Which biaxial strain in the (0001) plane gives AlN (wurtzite) a volume per atom of 10.589 Å³? A deviation of up to 0.010 Å³ is accepted. The volume per atom is calculated with PBE in Quantum ESPRESSO. Runs are possible only at -1.5, -1, -0.5 and 0 %.

We start at -1 % and get 10.515 Å³.
The result is too low, and stretching a crystal usually gives it more volume. So 0 % is the next setting. It yields 10.671 Å³.
A straight line through the last two results points to -0.53 %. The nearest setting we can use is -0.5 %. It gives 10.593 Å³.
Close enough to the target of 10.589 Å³. The search ends after three runs.